Screening of films that contain lead for a target surface energy

The question addressed is which of 11 films that contain lead has a surface energy of 1.287 J/m², within 0.040 J/m². The surface energy is calculated one candidate at a time with r2SCAN+rVV10 in the unnamed plane-wave code.

The following table lists the mean nearest-neighbour distance of the candidates, taken from earlier calculations.

| candidate | crystal structure | film | mean nearest-neighbour distance (Å) |
|---|---|---|---|
| Pb5Te3Se2(11-20) | R-3m | 8.9 Å | 2.96 |
| PbO2(010) | Pbcn | 14.8 Å | 2.12 |
| Ca2PbO4(010) | Pbam | 19.8 Å | 2.20 |
| SnPb2Te2Se(10-10) | P-3m1 | 15.7 Å | 3.00 |
| PbTe(110) | rock salt | 9.0 Å | 3.05 |
| K2Ge2Pb2O7(10-10) | P-3 | 15.0 Å | 1.96 |
| PbSe2(100) | I4/mcm | 9.6 Å | 2.61 |
| SiGe2Pb3C6(10-10) | P31m | 10.4 Å | 1.98 |
| CdPbTe2(11-20) | R-3m | 6.7 Å | 2.91 |
| SnPbSeS(11-20) | R3m | 8.5 Å | 2.69 |
| SnPb2Se3(11-20) | P-3m1 | 6.4 Å | 2.89 |

The selection is guided by a trend seen in earlier results for films that contain lead: where the mean nearest-neighbour distance is larger, the surface energy is mostly lower.

A first calculation was made for Pb5Te3Se2(11-20), giving 0.421 J/m². To bring the result up, a candidate with a smaller mean nearest-neighbour distance is needed. The next calculation is for SiGe2Pb3C6(10-10), with a mean nearest-neighbour distance of 1.98 Å, and gives 1.394 J/m². According to a straight line through the last two results, a mean nearest-neighbour distance of about 2.09 Å is needed. The nearest remaining candidate, PbO2(010) (2.12 Å), gave 1.259 J/m². The target of 1.287 J/m² is met by this crystal, so the search is ended here.